Question: at what share of Mg replaced by Cd does the lattice parameter c of MgZnO2 (R3m) reach 15.66 Å, within 0.06 Å? I answered this with PBEsol calculations in the unnamed code. There are no runs outside 0, 33.3, 66.7 and 100 %, so intermediate settings cannot be checked.

I began at 100 % and got 16.96 Å. Result of the first run is too high, and it was taken at the outermost setting. The search therefore continues on the only side left, with 66.7 %, giving 16.41 Å. A straight line through the last two runs hits the target at about 21 %. The nearest available setting is 33.3 %, which gives 15.98 Å. Fitting a line through the last two results puts the target near 8 %. I ran the nearest setting, 0 %: 15.69 Å. That is close enough to 15.66 Å to be within the tolerance, so no further runs are needed.